A prescribed minimum direct gap for LiF (rock salt) and the thickness of a film with (001) faces required to reach it

For LiF (rock salt), the thickness of a film with (001) faces is sought at which the minimum direct gap amounts to 6.953 eV, with a tolerance of 0.004 eV. Calculations with PBE+D3(BJ) in GPAW 26.7.0 serve to find it. Relaxation of the crystal structures had been carried out with PBEsol before the present calculations were made. The settings open to calculation are restricted to 4, 10, 16 and 22 Å.

A first calculation is made at 16 Å, giving 6.941 eV.

The result lies below the target, and one run does not indicate the direction of change. A second run is therefore made at 4 Å, giving 6.869 eV.

The value moved away from the target. A run on the other side, at 22 Å, follows and yields 6.951 eV.

Since this falls within the tolerance, the search is complete, three runs having been made.